For Ca2VN3 (C2/c), we look for the pressure at which the density comes to 3.57 g/cm³ within 0.01 g/cm³. All runs use PBEsol and are done in the unnamed plane-wave code. Runs can be done at 0, 2, 4 and 6 GPa, but not at any setting in between or beyond.

We start at 0 GPa and get 3.50 g/cm³. The value we have is too low, and we know that pressure raises the density. That points us to 2 GPa. This run gives 3.57 g/cm³. That is close enough to the target of 3.57 g/cm³, so the search ends after two runs.